**A target volume per atom among crystals of space group P-3m1**

We want to find, among 13 crystals of space group P-3m1, a crystal whose volume per atom is 18.9 Å³, allowing 0.5 Å³. The volume per atom is calculated for one candidate after another with r2SCAN+D3(BJ) in VASP 6.6.1. The following table shows the mean atomic mass, which is known for every candidate.

<table>
<tr><th>candidate</th><th>mean atomic mass (u)</th></tr>
<tr><td>W2SeS3</td><td>90.5</td></tr>
<tr><td>Bi4SeS</td><td>157.8</td></tr>
<tr><td>Mg2CdBi2</td><td>115.8</td></tr>
<tr><td>BiSe</td><td>144.0</td></tr>
<tr><td>Hf2TiTe6</td><td>130.0</td></tr>
<tr><td>BeSe</td><td>44.0</td></tr>
<tr><td>Zr2TeSe3</td><td>91.2</td></tr>
<tr><td>ZrHf4Se10</td><td>106.3</td></tr>
<tr><td>TiNbS4</td><td>44.8</td></tr>
<tr><td>CaMg2Bi2</td><td>101.3</td></tr>
<tr><td>ZrSeS</td><td>67.4</td></tr>
<tr><td>SiSn3Se4S4</td><td>69.0</td></tr>
<tr><td>Bi4As2Se3</td><td>135.9</td></tr>
</table>

For crystals of space group P-3m1, earlier results suggest that where the mean atomic mass is higher, the volume per atom is mostly larger as well. That points us toward the next candidate.

The search begins with Zr2TeSe3, whose volume per atom turns out to be 26.7 Å³.

The result exceeds the target. Next comes BeSe, with a lower mean atomic mass of 44.0 u, and it gives 18.3 Å³.

The straight line through the two most recent results meets the target at a mean atomic mass near 47.4 u. So TiNbS4 is next, at 44.8 u, and it gives 19.1 Å³.

With this crystal the target of 18.9 Å³ is met, and the search ends after three runs.